Which biaxial strain in the (100) plane gives Zn3Sn2PbP6 (P-4m2) the volume per atom we want

At what biaxial strain in the (100) plane does the volume per atom of Zn3Sn2PbP6 (P-4m2) come to 22.6 Å³ (within 0.1 Å³)? To find out, we ran PBE calculations in VASP 6.6.1. The available settings are -3.6, -2.4, -1.2 and 0 %, and no others can be run.

We start at 0 % and get 23.7 Å³. Running -1.2 % next gives 23.3 Å³. The choice of side comes from the fact that stretching a crystal usually gives it more volume, and the value before it was too high. Drawing a straight line through the last two results puts the target near -3.3 %. We run the closest setting, -3.6 %, and get 22.6 Å³. That lands within the tolerance, so we are done after three runs.